We want the strain along [010] under uniaxial stress that brings the density of Hf2NbVN4 (C2/m) to 10.61 g/cm³, give or take 0.01 g/cm³. Calculations with SevenNet-l3i5, run in SevenNet 0.13.0, are used to find it. We can run at -1.6, -0.8, 0, +0.8 and +1.6 % and at no other settings.

At 0 % the calculation returns 10.66 g/cm³.

Current result too high. Physically, stretching a crystal usually lowers its density. That points towards +0.8 %, which returns 10.63 g/cm³.

A straight line through the last two runs reaches the target at about +1.33 %. The nearest setting available is +1.6 %, which gives 10.61 g/cm³.

That is near enough to 10.61 g/cm³. Search finished after three runs.